Using UPET with PET-OMat-S, we search for the share of Ge replaced by C at which the Debye temperature of SiGe (zinc blende) equals 781 K, allowing 40 K. Runs can be performed at 0, 25, 50, 75 and 100 %, but not at any intermediate setting.

We start at 50 %, which gives 494 K. The value is below the target. A second run at 100 % is needed to find the direction, and gives 1143 K. Fitting a straight line to the last two runs gives about 72 %. Running at 75 %, the nearest setting, yields 792 K. This matches the target of 781 K within the tolerance, so the search ends.